For Zr2N2O (I4/mmm), the pressure is adjusted until the lattice parameter c comes to 10.972 Å, within 0.002 Å. The lattice parameter c is calculated with LDA in CP2K. Runs are available only at 0, 1.5, 3 and 4.5 GPa.

Run one is at 3 GPa and gives 10.941 Å.
So far the result is too low. Because pressure usually shortens the lattice parameters, the search moved to 1.5 GPa. That run gave 10.957 Å.
The last two runs, joined by a straight line, point to about 0.1 GPa. The next run is at 0 GPa, the nearest setting. It gives 10.973 Å.
The target of 10.972 Å is reached within the tolerance. The search ends here after three runs.